This section searches 8 crystals of the NiAs type for a static permittivity of 26.5 within 1.0. Each candidate is calculated in turn with PBEsol in VASP 6.6.1.

For each candidate, the minimum direct gap is already known from earlier calculations:

| candidate | minimum direct gap (eV) |
|---|---|
| BaO | 2.4 |
| MgS | 3.5 |
| ZnS | 1.8 |
| BaS | 2.3 |
| AlN | 5.1 |
| GaN | 1.7 |
| MgTe | 1.9 |
| MgSe | 2.4 |

The choice follows a trend from earlier results for crystals of the NiAs type: where the minimum direct gap is larger, the static permittivity is mostly lower.

The first candidate is MgS, and its static permittivity comes out as 13.4.

Since the result is too low, the next candidate has a smaller minimum direct gap. We choose BaO (2.4 eV) and obtain 26.3.

The result matches the target within the tolerance, which identifies this crystal as the one sought.